For Si3Ge7 (R3m), we look for the biaxial strain in the (10-10) plane that brings the mean nearest-neighbour distance to 2.449 Å, within 0.002 Å. The runs are done with PBE in GPAW. Runs can only be done at -1.6, -0.8, 0, +0.8 and +1.6 %. Nothing in between is available.

A first run at -0.8 % gives a value of 2.422 Å.
We know that stretching a crystal usually moves its atoms apart. With the value so far too low, the next setting to try is 0 %. It gives 2.434 Å.
A straight line through the two latest runs crosses the target at about +1.00 %. The run at +0.8 %, nearest to this, gives 2.441 Å.
A straight line through the last two runs reaches the target at about +1.71 %. The nearest available setting is +1.6 %, which gives 2.448 Å.
That is close enough to the target of 2.449 Å, so the search stops here after four runs.